At which biaxial strain in the (0001) plane does the density of Si3GeSn2C4 (R3m) reach 5.19 g/cm³, within 0.01 g/cm³? We answer this with LDA calculations in CP2K. The workflow accepts only -0.5, 0, +0.5 and +1 % as settings, so the answer has to come from this list.

Starting at +0.5 %, we obtain 5.24 g/cm³.

The current value is too high. Physics tells us that stretching a crystal usually lowers its density. On that basis we pick +1 % next and get 5.20 g/cm³.

The result falls within the tolerance, and we stop after two runs.